**Search among crystals of space group P-3m1 for a given elastic constant C44**

This search covers 12 crystals of space group P-3m1, and the aim is an elastic constant C44 of 176 GPa within 7 GPa. Candidates are calculated one by one with PET-OMAD-S in UPET. Earlier calculations give the formation energy of each candidate, as listed below.

```json
[
  {"candidate": "ZrW2N3", "formation energy (eV/atom)": -0.6207},
  {"candidate": "AlGa2Bi3", "formation energy (eV/atom)": 0.1328},
  {"candidate": "HfMo2N3", "formation energy (eV/atom)": -0.8026},
  {"candidate": "CaAl2Si2", "formation energy (eV/atom)": -0.3028},
  {"candidate": "HfTa5C6", "formation energy (eV/atom)": -0.7646},
  {"candidate": "MgHg2N2", "formation energy (eV/atom)": 0.4720},
  {"candidate": "HgPb2Te3", "formation energy (eV/atom)": -0.2465},
  {"candidate": "ZnGa2Pt", "formation energy (eV/atom)": -0.3229},
  {"candidate": "HfNb2", "formation energy (eV/atom)": 0.0752},
  {"candidate": "ScGaInN3", "formation energy (eV/atom)": -0.6718},
  {"candidate": "Tl2PdSi2", "formation energy (eV/atom)": 0.1483},
  {"candidate": "HfTiVN3", "formation energy (eV/atom)": -1.6548}
]
```

In earlier results for crystals of space group P-3m1, the elastic constant C44 is mostly lower where the formation energy is higher. This is used to choose the next candidate.

The first candidate is ZrW2N3, with an elastic constant C44 of 163 GPa. Too low. Next comes ScGaInN3, whose formation energy is lower, at -0.6718 eV/atom, and its result is 94 GPa. Against the rule of thumb, ScGaInN3 takes the result further from the target. The formation energy alone does not decide, and the search goes on. With the result too low, HfTiVN3 is chosen for its lower formation energy of -1.6548 eV/atom. It yields 175 GPa. Its value matches the target of 176 GPa within the tolerance, so the search ends here.